Screening crystals of 5 elements for a given band gap

This section searches 14 crystals of 5 elements for one with a band gap of 1.88 eV within 0.20 eV. Each candidate's band gap is calculated in turn with SCAN, using VASP. The crystal structures were relaxed beforehand with r2SCAN, a different method from the one used for the values here. Each candidate's mean atomic mass is known beforehand and is given in the table below.

| candidate | structure | mean atomic mass (u) |
|---|---|---|
| LaYScAlO6 | R3 | 39.6 |
| TaNbWMoAs8 | Cm | 96.1 |
| LaTiAlPbO6 | F-43m | 51.7 |
| K2SrNiN6O12 | Fm-3 | 22.8 |
| K2Na2IClO | I4mm | 43.2 |
| KBe2BO3F2 | R32 | 17.1 |
| CsRbPdBr3Cl3 | C2 | 74.5 |
| Al4B4SbAsP6 | Imm2 | 33.4 |
| Sr2AlGaSi2H2 | Pm | 41.3 |
| Ba2LaTaCu2O8 | P4/mmm | 60.7 |
| BaSrZrHfO6 | P4mm | 59.1 |
| Mg2ZrHfTi2O10 | Cm | 35.9 |
| ZrNbSnPbO6 | Imm2 | 60.6 |
| BaSrTiNbO6 | F-43m | 46.2 |

In earlier work on crystals of 5 elements, those with a higher mean atomic mass were mostly found to have a smaller band gap. Candidates are picked with this in mind. ZrNbSnPbO6 is taken first, and its band gap is 0.00 eV. The value falls short of the target, so the next candidate should have a lower mean atomic mass. K2Na2IClO, at 43.2 u, gives 1.78 eV. This crystal is therefore the one being looked for.